### Searching films with (110) faces for a chosen electron affinity

The target is an electron affinity of 4.47 eV, within 0.07 eV, and the candidates are 8 films with (110) faces. Calculations with PBE+D3(BJ) in GPAW are run for one of them at a time. The crystal structures were relaxed beforehand with LDA.

For each candidate the band gap is known from earlier calculations, and the values are as follows.

```
candidate      crystal structure                    film  band gap (eV)
ZnSnP2(110)                I-42d                   7.9 Å           0.65
SiO2(110)                 rutile                  11.8 Å           3.91
GaSb(110)            zinc blende                   8.6 Å           0.57
MgO(110)                       –  8 Å, Mg at the surface           2.84
Mg3Cd2O5(110)                  –  8 Å, Cd at the surface           0.92
BeSe(110)            zinc blende                   9.0 Å           4.22
Si2N2O(110)               Cmc2_1                  18.7 Å           3.79
SiS2(110)                  I-42d                  17.1 Å           2.37
```

Among films with (110) faces, a larger band gap has mostly gone with a smaller electron affinity in earlier results. We use this to decide which candidate to try.

We start with Si2N2O(110), which gives 2.68 eV. The value falls short, so we go to ZnSnP2(110), whose band gap of 0.65 eV is smaller. We obtain 4.47 eV. So this is the crystal in question, and no further candidates need to be checked.